At which biaxial strain in the (11-20) plane does the band gap of SiSbAsO7 (P6_3) come to 1.946 eV, within 0.010 eV? This is determined here with PBE calculations carried out in VASP. It should be kept in mind that the runs are restricted to the settings 0, +0.8, +1.6 and +2.4 %.

The first calculation, at 0 %, gives 2.106 eV. With the first run at an extreme setting and its value too high, all remaining choices lay on one side. Of these, +0.8 % was taken next. Its result was 2.031 eV.

By a linear estimate from the two most recent runs, the target lies at about +1.71 %. The calculation at the nearest available setting, +1.6 %, gives 1.948 eV. The value now agrees with the target of 1.946 eV within the tolerance, and the search is complete after three runs.